Setting the strain along [100] under uniaxial stress to match a wanted mean nearest-neighbour distance for TiSnSe2S2 (Cm)

Goal of this workflow: a mean nearest-neighbour distance of 2.5076 Å (within 0.0006 Å) for TiSnSe2S2 (Cm), reached by adjusting the strain along [100] under uniaxial stress. Each run is a PBE calculation in CP2K. You can choose from -3.6, -2.4, -1.2 and 0 %. Other settings cannot be run.

At −3.6 %, the first calculation comes out at 2.4956 Å. The result so far is too low. Since stretching a crystal usually moves its atoms apart, the next run moves to −1.2 %, which gives 2.5025 Å. Going by a straight line through the two latest results, the target should be at roughly +0.6 %. So we take 0 %, the nearest available, and obtain 2.5077 Å. This meets the target within the tolerance. The search took three runs in total.

Every run so far appears in the table below, in the order in which it was made.

\begin{tabular}{lr}
\hline
strain (\%) & mean nearest-neighbour distance (Å) \\
\hline
-3.6 & 2.4956 \\
-1.2 & 2.5025 \\
0 & 2.5077 \\
\hline
\end{tabular}